**Crystals of space group P-3m1 that contain germanium screened for a given bulk modulus**

We searched 11 crystals of space group P-3m1 that contain germanium for one with a bulk modulus of 82.6 GPa, within 2.0 GPa, calculating the bulk modulus of each candidate in turn with PET-OMAD-S in UPET. The table below gives the mean nearest-neighbour distance for each candidate, taken from calculations made earlier.

```
candidate   mean nearest-neighbour distance (Å)
Si3Ge                                    2.3659
Si2Ge                                    2.3665
Ge6SeS5                                  2.6814
GePb2Se3                                 2.9231
Ge2Pb                                    2.5386
Ge3SeS2                                  2.6997
YNbBe2SiGe                               2.3777
ZnPtGe2                                  2.5427
Ge3Te2S                                  2.8282
SiGe                                     2.3932
GeSn2Te2Se                               2.9714
```

Earlier results for crystals of space group P-3m1 that contain germanium showed that those with a larger mean nearest-neighbour distance mostly had a lower bulk modulus, and this guided the choice of candidates.

1. GeSn2Te2Se was taken first, and its bulk modulus came out at 47.3 GPa.
2. That was too low, so a crystal with a smaller mean nearest-neighbour distance came next: Ge6SeS5, whose mean nearest-neighbour distance was 2.6814 Å. It gave 69.7 GPa.
3. Drawing a straight line through the last two results gave a mean nearest-neighbour distance of about 2.5144 Å for the target. We chose Ge2Pb, whose mean nearest-neighbour distance of 2.5386 Å was nearest among those left, and obtained 45.9 GPa.
4. Ge2Pb did not follow the rule of thumb, and its result ended further from the target. The mean nearest-neighbour distance therefore did not fully decide the outcome, and we carried on. With the result too low, we chose Si3Ge, whose mean nearest-neighbour distance of 2.3659 Å was smaller. Its calculation gave 82.7 GPa.

This crystal met the requirement, and no further candidates were checked.